### The lattice parameter c of In3Ni2Au (Cccm) as the pressure is varied

At which pressure does the lattice parameter c of In3Ni2Au (Cccm) come to 8.889 Å, within 0.010 Å? We answered this with SevenNet-l3i5 calculations in SevenNet 0.13.0. Only 0, 2.5, 5 and 7.5 GPa are available as settings for the runs.

Starting at 0 GPa, we obtain 9.033 Å. The current result is too high. Because pressure usually shortens the lattice parameters, the search moved to 5 GPa, which gave 8.887 Å. This lies within the tolerance, which ends the search after two runs.